## The pressure required for a chosen mean nearest-neighbour distance in MgO (rock salt)

At which pressure does the mean nearest-neighbour distance of MgO (rock salt) come to 2.061 Å, to within 0.002 Å? We answer this question with PBEsol calculations in VASP. The search is restricted to the settings at which runs can be performed, namely 0, 3, 6 and 12 GPa.

The first run, at 0 GPa, gives 2.105 Å.

Because pressure usually brings the atoms closer together, a result that is too high tells us on which side of the current setting to look. The next run uses 3 GPa and yields 2.092 Å.

A straight line through the last two runs reaches the target at about 10.2 GPa. The nearest available setting is 12 GPa, which gives 2.060 Å.

This value is close enough to 2.061 Å, and the search is complete after three runs.

We now collect the runs described above in a single table, keeping the order in which they were made.

```
pressure (GPa)  mean nearest-neighbour distance (Å)
0                                             2.105
3                                             2.092
12                                            2.060
```